Out of 10 elemental crystals, I looked for one with a bulk modulus of 116 GPa, within 10 GPa. Each candidate was calculated in turn using AM05 in VASP.

The table below lists the mean nearest-neighbour distance of each candidate, taken from earlier calculations.

| candidate | structure | mean nearest-neighbour distance (Å) |
|---|---|---|
| As | Pm-3m | 2.689 |
| Co | hcp | 2.432 |
| Ir | fcc | 2.704 |
| C | diamond | 1.538 |
| Li | bcc | 2.985 |
| Sn | fcc | 3.340 |
| Ru | fcc | 2.659 |
| Pd | fcc | 2.736 |
| Ru | hcp | 2.624 |
| Ti | P6/mmm | 2.668 |

The choice of candidates was guided by earlier results for elemental crystals, in which a larger mean nearest-neighbour distance is mostly accompanied by a lower bulk modulus.

The first candidate is Ru (fcc), and its bulk modulus comes out as 347 GPa.

Since the result is too high, I moved to Sn, whose mean nearest-neighbour distance is larger at 3.340 Å, and this gives 56 GPa.

A linear estimate based on the last two results suggests a mean nearest-neighbour distance of about 3.200 Å. Of the remaining crystals, Li (2.985 Å) lies nearest to this, and its result is 13 GPa.

The rule of thumb does not work for Li, whose result moved away from the target. The mean nearest-neighbour distance is evidently not the whole story, and the search goes on. Since the result is too low, I moved to As, whose mean nearest-neighbour distance is smaller at 2.689 Å, and this gives 91 GPa.

The value is below the target, so the next candidate has a smaller mean nearest-neighbour distance. This is Ti (2.668 Å), which gives 118 GPa.

This is within the tolerance, so this crystal is the one that was being looked for.